Finding the biaxial strain in the (001) plane that gives Ba2TaSnO6 (P4/mmm) a chosen volume per atom

In this example, the question is at which biaxial strain in the (001) plane the volume per atom of Ba2TaSnO6 (P4/mmm) reaches 15.1 Å³, within 0.1 Å³. To answer it, we run calculations with SevenNet-l3i5 in SevenNet. For this question, the allowed settings are 0, +1.2, +2.4 and +3.6 %. A run at any other setting is not possible.

The first calculation, at +2.4 %, gives 15.3 Å³.

So far the value is too high. Since stretching a crystal usually gives it more volume, the next setting should lie on the side this points to, so we try +1.2 %. It gives 15.0 Å³.

Here the result matches the target of 15.1 Å³ within the tolerance, and the search ends.